Selection by Young's modulus from crystals of three elements

This entry searches 10 crystals of three elements for a Young's modulus of 339.39 GPa within 10.00 GPa, calculating one candidate at a time by PBEsol in the unnamed code.

The mean nearest-neighbour distance of each candidate is known from earlier calculations and is listed below.

| candidate | structure | mean nearest-neighbour distance (Å) |
|---|---|---|
| Ga5AsP4 | Cm | 2.3595 |
| Al3GaO6 | R-3 | 1.8653 |
| NaAgCl2 | Pmmm | 2.7355 |
| In4CoPd | P4/mmm | 2.6707 |
| Sr5Br8Cl2 | P4/n | 3.0305 |
| MoSiSn | P3_212 | 2.7165 |
| ThTiB4 | Cmmm | 2.0592 |
| LuScO3 | R-3c | 2.0059 |
| TiTaGe | I4/mmm | 2.6158 |
| Si4PbC5 | I-4m2 | 1.9319 |

Among crystals of three elements, a larger mean nearest-neighbour distance has mostly gone with a lower Young's modulus in earlier results. I let this guide which candidate to try.

I start with TiTaGe and obtain 109.84 GPa.

Since the result lies below the target, I choose a candidate with a smaller mean nearest-neighbour distance. It is Si4PbC5 (1.9319 Å), and the result is 340.65 GPa.

This crystal fits 339.39 GPa, and it ends the search after two runs.